The question was at which biaxial strain in the (0001) plane the in-plane stress of Ge2Sb2Te5 (P-3m1) would be -0.362 GPa, with a tolerance of 0.070 GPa. It was answered by runs with rev-vdW-DF2 in CP2K. The runs were restricted to the following settings: -1, -0.5, +0.5 and +1 %.

The first run, at +0.5 %, gave 0.360 GPa.

It was known that more stretching needs more tensile stress. As the value was too high, -0.5 % was chosen next, and it gave -0.367 GPa.

This lay within the tolerance, and no further settings were tried.

An interpolation between the runs gave about -0.493 % as the setting for exactly -0.362 GPa.